**Search among crystals that contain zinc for a given effective electron mass**

An effective electron mass of 0.33 mₑ, within 0.01 mₑ, is the target for a search among 10 crystals that contain zinc. The calculations use PBEsol in GPAW, one candidate after another. Structural relaxation preceded these calculations and used PBE.

Each candidate's band gap, as found in earlier calculations, appears in the table below.

| candidate | band gap (eV) |
|---|---|
| ZnAl2O4 (spinel) | 3.738 |
| ZnGa2O4 (spinel) | 2.230 |
| Zn4TeSe2S (Ama2) | 0.996 |
| Zn3CdTe3S (Pmm2) | 0.455 |
| CaZnCd2O4 (Cm) | 0.632 |
| Zn3CdTe2Se2 (Cmm2) | 0.554 |
| Zn3CdSe2S2 (Pm) | 0.726 |
| ZnHgSn2O6 (R3) | 0.533 |
| ZnCd3Se4 (P3m1) | 0.433 |
| ZnIn2O4 (spinel) | 1.079 |

Earlier results for crystals that contain zinc show that those with a larger band gap mostly have a larger effective electron mass. This guides the choice among the candidates.

The search starts with ZnCd3Se4, which gives 0.05 mₑ. To raise the result, a crystal with a larger band gap is taken: ZnAl2O4 (3.738 eV). Its result is 0.33 mₑ. This is the crystal that was looked for, and the search stops here.